Crystals that contain gallium: selection of a crystal with a given effective electron mass

For 11 crystals that contain gallium, the task is to find one whose effective electron mass equals 0.083 mₑ within 0.020 mₑ, by calculating the effective electron mass of single candidates in the unnamed code with HSE06.

Values of band gap from earlier calculations are given for all candidates in the following table.

| candidate | structure | band gap (eV) |
|---|---|---|
| ZnGa2CdCu2S6 | P1 | 1.645 |
| Ga3In5Sb8 | I-4m2 | 0.317 |
| AlGa2Cu3O6 | C2/m | 2.804 |
| Ga3In2P5 | R3m | 1.635 |
| GaInAu2S4 | I-4 | 0.676 |
| LiGa2AgSe4 | I-4 | 2.302 |
| Ga2AsP | P2_1/m | 1.074 |
| Ca2GaAgSe4 | I-42m | 2.297 |
| Ga5In3Sb8 | I-4m2 | 0.371 |
| Li3AlGa2O6 | P-31m | 6.440 |
| GaInHgTe4 | I-4 | 1.403 |

Among crystals that contain gallium, a larger band gap has mostly been found together with a larger effective electron mass in earlier results, and the search is guided accordingly. GaInHgTe4 was calculated first and yielded 0.115 mₑ. Since the value was above the target, Ga2AsP was tried next, with a smaller band gap of 1.074 eV. The result was 0.219 mₑ. Contrary to expectation, Ga2AsP gave a result further from the target, so the band gap cannot serve as the sole guide. Further candidates are considered. As the last result is too high, Ga3In5Sb8, with a smaller band gap (0.317 eV), was calculated next and gave 0.022 mₑ. A straight line through the last two results put the target at a band gap of about 0.551 eV. Of the remaining candidates, GaInAu2S4 came nearest (0.676 eV) and gave 0.096 mₑ. The result lies within the tolerance, and the crystal is taken as the one that was looked for.